Which of the crystals that contain ruthenium has the wanted formation energy

Using PBE in VASP, we calculate the formation energy of 11 crystals that contain ruthenium one by one until a value of −0.24 eV/atom, within 0.06 eV/atom, is found.

For every candidate we already know the mean atomic mass, as given in the following table.

```
candidate    structure  mean atomic mass (u)
ZrRuN           Pmn2_1                    69
NiRuSi4           C2/m                    45
Co3Ni3Ru2         P4mm                    69
Ti2NbRu4Mo        Pmmm                    86
TaNbRu2           Pmmm                   119
PdRuGe2           P2_1                    88
La2AlRuO6       P4/mmm                    50
Ti3Al3Ru2         Pmm2                    53
Sr2RuPbO6         I4/m                    58
Ta2FeRu         P4/mmm                   130
Zr3CoRuWSi3         Pm                    78
```

Earlier results for crystals that contain ruthenium show that those with a higher mean atomic mass mostly have a higher formation energy. We use this to guide the choice among the candidates. Starting with Zr3CoRuWSi3, we obtain a formation energy of −0.79 eV/atom. The result lies below the target, and we therefore turn to a crystal with a higher mean atomic mass: PdRuGe2, whose mean atomic mass is 88 u. It gives −0.31 eV/atom. We are below the target, so a crystal with a higher mean atomic mass comes next. For TaNbRu2, with 119 u, the value is −0.25 eV/atom. This is close enough to the target of −0.24 eV/atom, so this is the crystal we set out to find.